From 16 crystals with the rock-salt structure, a crystal is to be identified whose elastic constant C44 is 45 GPa, within 4 GPa. The elastic constant C44 is obtained one candidate at a time from PET-OMat-S calculations in UPET 0.3.1. Earlier calculations provide the mean nearest-neighbour distance for every candidate, as shown below.

```
candidate  mean nearest-neighbour distance (Å)
HfP                                      2.618
SnP                                      2.799
SrTe                                     3.363
GaN                                      2.138
NbC                                      2.252
LaS                                      2.939
ScTe                                     2.948
TbBi                                     3.178
CaO                                      2.420
SnSe                                     3.028
CdO                                      2.392
BaTe                                     3.545
AlS                                      2.605
SrO                                      2.602
YTe                                      3.083
BaO                                      2.805
```

The choice is guided by earlier results for crystals with the rock-salt structure: where the mean nearest-neighbour distance is larger, the elastic constant C44 mostly takes a smaller value.

Starting with GaN, the calculated elastic constant C44 is 191 GPa. The result lies above the target. The next choice is therefore TbBi, whose mean nearest-neighbour distance of 3.178 Å is larger. Its result is 15 GPa. The last two results suggest, by a linear estimate, a mean nearest-neighbour distance of about 3.001 Å. SnSe is closest among those left, at 3.028 Å. It yields 12 GPa. The rule of thumb fails for SnSe, whose result moved away from the target. The mean nearest-neighbour distance is thus not decisive on its own, and further candidates are calculated. As the value falls short of the target, the next candidate should have a smaller mean nearest-neighbour distance. This is SnP, at 2.799 Å, which gives 31 GPa. A straight line through the last two results puts the target at a mean nearest-neighbour distance of about 2.630 Å. Of the crystals left, HfP comes nearest, with 2.618 Å. It gives 44 GPa. This crystal is therefore the one sought, and the search ends.